Among 9 crystals that contain beryllium, the search looks for a band gap of 3.986 eV, allowing 0.100 eV. Each candidate is calculated separately with G0W0@r2SCAN in VASP. Structural relaxation was done in advance, with r2SCAN. The mean atomic mass of every candidate is already known and is listed below.

<table>
<tr><th>candidate</th><th>structure</th><th>mean atomic mass (u)</th></tr>
<tr><td>MgBe3Se4</td><td>P-43m</td><td>45.90</td></tr>
<tr><td>MgBeSe2</td><td>P-4m2</td><td>47.81</td></tr>
<tr><td>BeCu2GeSe4</td><td>I-4</td><td>65.58</td></tr>
<tr><td>BeCdSe2</td><td>P-4m2</td><td>69.84</td></tr>
<tr><td>Be3CdSe4</td><td>P-43m</td><td>56.92</td></tr>
<tr><td>BeGeAs2</td><td>I-42d</td><td>57.87</td></tr>
<tr><td>BeSnSb2</td><td>I-42d</td><td>92.81</td></tr>
<tr><td>BeCu2GeTe4</td><td>I-4</td><td>89.89</td></tr>
<tr><td>ZnBeSe2</td><td>Pmn2_1</td><td>58.08</td></tr>
</table>

Earlier results for crystals that contain beryllium show that those with a higher mean atomic mass mostly have a smaller band gap. This guides the choice of candidates. For ZnBeSe2, the first candidate, the band gap is 3.573 eV. The result falls short of the target. Next comes BeGeAs2, whose mean atomic mass is lower at 57.87 u. Result: 1.380 eV. The result for BeGeAs2 moved away from the target, against the rule of thumb. The mean atomic mass alone does not decide the outcome. The search continues. Since the value is below the target, the search moves to a lower mean atomic mass. MgBeSe2, at 47.81 u, yields 4.284 eV. The value is too high. The candidate Be3CdSe4 has a higher mean atomic mass, 56.92 u, and its result is 3.932 eV. The crystal meets the criterion, so no further candidate is needed. Total: four runs.